Progress on finding the shear strain between [001] and [110] that gives AlNi (CsCl type) the wanted maximum zone-centre phonon frequency without LO shift

We have been determining, by calculation with r2SCAN in the unnamed code, which shear strain between [001] and [110] gives AlNi (CsCl type) a maximum zone-centre phonon frequency without LO shift of 357.1 cm⁻¹ to within 2.0 cm⁻¹. Our runs are restricted to 0, +2.25, +4.5 and +6.75 %, which means any answer must come from among these points.

We began at 0 % and obtained 309.2 cm⁻¹.
After the first run, made at an extreme of the range, came out too low, the direction of the search was fixed, and the following run at +2.25 % produced 324.9 cm⁻¹.
From a linear estimate based on the last two runs we expected the target at about +6.9 %, so we ran at +6.75 %, the closest setting available, and obtained 357.5 cm⁻¹.
Since this is within the tolerance, the search was complete.